## InSe (single layer): steering its minimum direct gap with the biaxial strain in its plane

The task is to find the biaxial strain in its plane at which InSe (single layer) has a minimum direct gap of 1.940 eV, within 0.030 eV. Calculations with TPSS, run in VASP, provide the answer. The available runs cover -1.5, -0.75, 0, +0.75 and +1.5 % and nothing in between.

We start at +0.75 % and obtain 1.560 eV.

This falls short of the target, but with only one result the direction is unclear. A second run at −0.75 % gives 1.821 eV.

A linear estimate from the last two results points to about −1.43 %. We run the nearest available setting, −1.5 %, and get 1.954 eV.

This lies close enough to the target to end the search.

For reference, the runs appear below in the sequence in which they were made.

```json
[
  {"strain (%)": 0.75, "minimum direct gap (eV)": 1.560},
  {"strain (%)": -0.75, "minimum direct gap (eV)": 1.821},
  {"strain (%)": -1.5, "minimum direct gap (eV)": 1.954}
]
```